The search covers 13 crystals that contain gallium. Target: an effective electron mass of 0.09 mₑ, within 0.01 mₑ. Each run is one TPSS calculation in VASP 6.6.1 for one candidate. Here is the band gap for each candidate, taken from earlier calculations.

| candidate | band gap (eV) |
|---|---|
| Ga2Si2O7 (C2/m) | 3.8 |
| Ga4CO4 (Cmc2_1) | 2.8 |
| YGaN2 (R-3m) | 1.5 |
| YGaN2 (P-4m2) | 0.4 |
| Sc2GaInO6 (R3) | 3.3 |
| AlGa5N6 (R3) | 2.1 |
| GaInS3 (Cc) | 1.6 |
| ScGaN2 (R-3m) | 1.5 |
| Ga2TeS2 (I4_1md) | 2.2 |
| GaInO3 (C2/m) | 1.4 |
| Al2Ga3InAs6 (P3m1) | 0.3 |
| GaInN2 (R-3m) | 0.5 |
| GaAlP2 (R3m) | 1.7 |

We use a trend from earlier results. In crystals that contain gallium, the effective electron mass is mostly larger when the band gap is larger.

We start with Sc2GaInO6. The result is 0.37 mₑ. Above the target. Next candidate: GaInO3, with a smaller band gap of 1.4 eV. Result: 0.18 mₑ. From a straight line through the two most recent points, a band gap of about 0.5 eV is expected to meet the target. Among those left, GaInN2 (0.5 eV) is nearest, and its result is 0.09 mₑ. So this is the crystal we were looking for.